## The maximum zone-centre phonon frequency without LO shift of ScAlInN3 (P3m1) as a function of strain along [0001] under uniaxial stress

At what strain along [0001] under uniaxial stress is the maximum zone-centre phonon frequency without LO shift of ScAlInN3 (P3m1) equal to 653 cm⁻¹, within 1 cm⁻¹? We settle this with PBEsol calculations in Quantum ESPRESSO 7.5. Keep in mind that the runs are limited to 0, +1, +2 and +3 %.

Starting at 0 %, we obtain 663 cm⁻¹. We started at the edge of the range and landed too high. From here the search can only go one way, so we try +2 %. This gives 653 cm⁻¹. This is within the tolerance, and no further runs are needed.